### Finding the strain along [100] under uniaxial stress that gives Mo3P (I-42m) a chosen volume per atom

Which strain along [100] under uniaxial stress gives Mo3P (I-42m) a volume per atom of 14.27 Å³? The tolerance is 0.01 Å³. Runs with PBEsol in Quantum ESPRESSO settle this. Runs are available only at the following settings: -1.6, -0.8, 0, +0.8 and +1.6 %.

The first run, at 0 %, gives 14.24 Å³. The value so far is too low. It is known that stretching a crystal usually gives it more volume. The next setting is chosen on the side this points to. That setting is +0.8 %. It gives 14.27 Å³. This is close enough to the target. No further runs are needed.